Target: an electronic permittivity of 3.93, within 0.10. Candidates: 11 crystals of three elements. Each is calculated in turn with r2SCAN+D3(BJ) in the unnamed plane-wave code. The band gap of each candidate is known from earlier calculations. The values are listed below.

| candidate | structure | band gap (eV) |
|---|---|---|
| Sr4CaO5 | I4/m | 3.864 |
| KNbO3 | Amm2 | 2.440 |
| CuScO2 | R-3m | 2.458 |
| ZnBeSe2 | P-4m2 | 3.090 |
| ZnBe3Se4 | P-43m | 3.134 |
| TaCu3Se4 | P-43m | 1.758 |
| ScAlO3 | R3c | 5.275 |
| LuSbO4 | I4_1/a | 3.077 |
| LaBr2Cl | Pm | 3.753 |
| AgGaS2 | I-42d | 1.621 |
| MgSb2O6 | C2/m | 2.139 |

Earlier results for crystals of three elements show a trend. Those with a larger band gap mostly have a lower electronic permittivity. This guides the choice of candidates.

ZnBeSe2 is calculated first. It gives 5.97. Since the value is too high, ScAlO3 follows. Its band gap of 5.275 eV is larger. The calculation gives 3.91. This crystal is the one sought. The search ends after two runs.